For HgZnTe2 (R3m), the question is at which biaxial strain in the (11-20) plane the minimum direct gap reaches 0.430 eV, within 0.020 eV. Calculations with mBJ in VASP 6.6.1 answer it one run at a time. The atomic positions and cell shapes come from an earlier relaxation with PBE, a different method from the one used for the values themselves. It helps to keep in mind that the calculations cover just 0, +1.2, +2.4 and +3.6 %, and nothing beyond these settings.

A first calculation at 0 % yields 0.743 eV. The first run already used a setting at one end of the available range, and its result came out too high. That leaves only settings on one side to try, so the next run uses +2.4 %. It gives 0.535 eV.

Drawing a straight line through the two most recent results points to about +3.6 %. We take the closest setting, +3.6 %, and get 0.436 eV. The value now falls within the accepted range around the target, so the search is complete after three runs.